For ZrHfCo4Si4 (Cmmm), the Debye temperature is to be brought to 465.9 K within 5.0 K by choosing the share of Si replaced by Ge. Runs use MACE-MPA-0 in MACE. No setting other than 25, 50, 75 and 100 % can be run.

Starting at 50 %, the value comes out at 427.3 K. The value is below the target. With only one run the direction is unclear, so 75 % is tried next, giving 398.8 K. Drawing a straight line through the last two results puts the target near 16 %. At 25 %, the nearest available, the value is 468.1 K. That meets the target of 465.9 K within the tolerance, so no further runs are needed.